Finding the biaxial strain in its plane that gives MoTe2 (single layer) a target film height

The task is to find the biaxial strain in its plane that gives MoTe2 (single layer) a film height of 3.58 Å, to within 0.01 Å. The runs use PBEsol in VASP 6.6.1. Calculations are available only at the following settings: 0, +1.2, +2.4 and +3.6 %.

The search begins at 0 %, with a result of 3.61 Å.

Starting at an extreme setting gave a value above the target. The remaining candidates therefore all lie on one side, and +1.2 % is tried next. The result is 3.58 Å.

The search is complete, since the result now meets the target of 3.58 Å within the tolerance. It used two runs.